This section traces a search for the share of Ga replaced by Al at which the lattice parameter a of GaN (zinc blende) equals 4.4744 Å, within 0.0070 Å, based on CHGNet 0.3.0 calculations performed in the chgnet package. It should be kept in mind that the calculations were restricted to 0, 25, 50, 75 and 100 %.

The search opens with a run at 25 %, which gives 4.5030 Å. The value is too high, but with only one point the direction is unclear. A run at 75 % gives 4.4349 Å.

A straight line through the last two runs reaches the target at about 46 %. The nearest available setting is 50 %, which gives 4.4703 Å. With the result now inside the tolerance, the search ends. It required three runs in all.

For reference, all of these runs are collected in the following table in the order they were made.

```
share replaced (%)   a (Å)
25                  4.5030
75                  4.4349
50                  4.4703
```